The aim was to identify the pressure at which HfNiSi2 (Pmma) has a volume per atom of 14.91 Å³, within 0.06 Å³. To this end, PBE calculations were carried out with GPAW. No runs are possible at settings other than 0, 3, 6 and 12 GPa.

The search was started at 6 GPa, where 14.62 Å³ was found. The value obtained so far was too low. Since pressure lowers the volume per atom, the search moved to 3 GPa, which gave 14.92 Å³. This is within the tolerance, and the search was therefore ended.